Which of the crystals that contain gallium has the wanted electronic permittivity

The aim is to find, among 10 crystals that contain gallium, one with an electronic permittivity of 6.1 (tolerance 0.2). Each candidate is calculated in turn with PBEsol in Quantum ESPRESSO.

Each candidate already has a calculated minimum direct gap from earlier work. These are the values:

| candidate | structure | minimum direct gap (eV) |
|---|---|---|
| ScAl2Ga3N6 | P-4m2 | 2.48 |
| GaBN2 | R3m | 3.32 |
| AlGa3O6 | R3 | 3.51 |
| Al2GaBN4 | Pm | 3.65 |
| AlGa2N3 | Imm2 | 2.44 |
| ScAlGa2N4 | P-42m | 2.88 |
| ZnGa2Se4 | I-4 | 1.44 |
| MgGa2O4 | spinel | 3.30 |
| YGaN2 | I-42d | 2.48 |
| AlGaAsP | Pmm2 | 1.33 |

Previous results for crystals that contain gallium say that a larger minimum direct gap mostly means a lower electronic permittivity, at least within this group. The search relies on that.

The calculated electronic permittivity of GaBN2, the first candidate, is 5.5. That is below target. Next is ScAlGa2N4, with a smaller minimum direct gap of 2.88 eV. Result: 6.0. This crystal meets the target within the tolerance. Total: two runs.